Finding the pressure that gives TiGeO3 (Amm2) a target volume per atom

The aim is to find the pressure at which TiGeO3 (Amm2) has a volume per atom of 12.1 Å³ (tolerance 0.1 Å³). Calculations were run with PBE in GPAW 26.7.0. The available settings are limited to 0, 4, 8 and 16 GPa.

Run 1 is at 0 GPa and gives 12.6 Å³.
The value so far is too high. Since pressure lowers the volume per atom, the next run used 8 GPa, which gave 11.7 Å³.
The last two runs, joined by a straight line, point to about 4.4 GPa. Taking the nearest available setting, 4 GPa, gives 12.1 Å³.
This meets the target within the tolerance, and the search finished after three runs.